Finding the biaxial strain in the (001) plane that gives Co3RuSi2Ge2 (Cm) a wanted density

At which biaxial strain in the (001) plane does the density of Co3RuSi2Ge2 (Cm) reach 7.561 g/cm³, within 0.010 g/cm³? This is answered with PBE calculations in CP2K 2026.2. Only the following settings can be run: -3, -2, -1 and 0 %.

We start at -3 % and obtain 7.713 g/cm³.

The value so far is too high. Since stretching a crystal usually lowers its density, the next setting should lie on the side that corrects this, so the next run uses -1 %. It gives 7.561 g/cm³.

This is within the tolerance, so the search stops here.